# Finding the biaxial strain in the (0001) plane that gives Zn3HgS4 (P3m1) the wanted density

This entry searches for the biaxial strain in the (0001) plane at which the density of Zn3HgS4 (P3m1) is 5.199 g/cm³, allowing 0.010 g/cm³. PBEsol calculations in VASP supply the values. The setup allows runs at -2, -1, 0, +1 and +2 %, with no settings in between or beyond these.

At 0 % the result is 5.273 g/cm³.

So far the result is too high. It is known that stretching a crystal usually lowers its density. That points to +1 % as the next setting, and it gives 5.205 g/cm³.

The target of 5.199 g/cm³ is now met within the tolerance, so the search ends after two runs.